The aim is to find, among 9 crystals that contain strontium, one with a volume per atom of 16.5 Å³, to within 0.5 Å³. Candidates are calculated one after another with r2SCAN+rVV10, using the unnamed plane-wave code.

For every candidate the mean atomic mass is known in advance. It is given in the table below.

```
candidate	structure	mean atomic mass (u)
SrO	rock salt	51.8
Sr2SO	P4/mmm	55.8
SrSiH6	P4/mmm	15.2
SrSiH6	Amm2	15.2
SrO	NiAs type	51.8
SrHfBr6	Fm-3m	93.2
SrSiH6	R-3m	15.2
SrO	zinc blende	51.8
SrO	P6_3/mmc	51.8
```

For crystals that contain strontium, earlier results suggest that mean atomic mass and volume per atom rise together: a higher mean atomic mass usually means a larger volume per atom. This is how the candidates are chosen. The first candidate is SrSiH6 (R-3m), with a volume per atom of 9.6 Å³. Since the value lies below the target, we take SrO (rock salt), whose mean atomic mass is higher at 51.8 u. Its result is 17.0 Å³. The result is within the tolerance. This is the crystal we were searching for.